# The linear thermal expansion coefficient at 300 K across crystals of space group I-4m2 that contain arsenic and a match to the target

Here is how I searched 14 crystals of space group I-4m2 that contain arsenic for a linear thermal expansion coefficient at 300 K of 5.2 ×10⁻⁶/K, to within 0.1 ×10⁻⁶/K. Each candidate was calculated separately with PBEsol in VASP. Earlier calculations give the Debye temperature for each candidate, as follows:

| candidate | elastic Debye temperature (K) |
|---|---|
| AlGa2SbAs2 | 310.95 |
| Ga3SbAs2 | 295.75 |
| In3AsP2 | 273.46 |
| In3SbAs2 | 217.47 |
| B3SbAs2 | 584.84 |
| Ga2InAs2P | 314.08 |
| Al3SbAs2 | 338.98 |
| AlGa2AsP2 | 412.09 |
| In3As2N | 250.76 |
| AlB2As3 | 523.51 |
| In3As2P | 252.71 |
| B3AsN2 | 1127.85 |
| Al2GaSbAs2 | 322.47 |
| Al2BAsP2 | 523.77 |

Earlier results for crystals of space group I-4m2 that contain arsenic show that those with a higher Debye temperature mostly have a smaller linear thermal expansion coefficient at 300 K, so I used that to guide my choice.

1. I began with In3AsP2 and found a linear thermal expansion coefficient at 300 K of 4.7 ×10⁻⁶/K.
2. Too low. Next I took In3SbAs2, whose Debye temperature is lower (217.47 K), and got 5.2 ×10⁻⁶/K.

That makes this the crystal I was after, matching 5.2 ×10⁻⁶/K closely enough.